Picking one of the crystals of the CdI2 type that contain germanium by its Fermi velocity

The aim is to find, among 8 crystals of the CdI2 type that contain germanium, one with a Fermi velocity of 2.457 ×10⁵ m/s, to within 0.080 ×10⁵ m/s. Candidates are calculated one after another with PBEsol, using VASP.

The table below gives the known mean atomic mass of each candidate.

```
candidate  mean atomic mass (u)
LaGe2                      94.7
CoGe2                      68.1
Nb2Ge                      86.1
Ta2Ge                     144.8
BaGe2                      94.2
EuGe2                      99.1
Ge2O                       53.8
NaGe2                      56.1
```

The choice is guided by a trend seen earlier for crystals of the CdI2 type that contain germanium. Those with a higher mean atomic mass mostly show a lower Fermi velocity.

Candidate 1 is CoGe2. The calculation gives 3.772 ×10⁵ m/s. The result is too high. We move to a crystal with a higher mean atomic mass, BaGe2 (94.2 u), which gives 4.414 ×10⁵ m/s. For BaGe2 the value went the wrong way. This shows that mean atomic mass is only a rough guide, and the search continues. Since the value lies above the target, we take EuGe2, whose mean atomic mass is higher at 99.1 u. Its result is 2.465 ×10⁵ m/s. That matches the target 2.457 ×10⁵ m/s within the tolerance, and the search ends after three runs.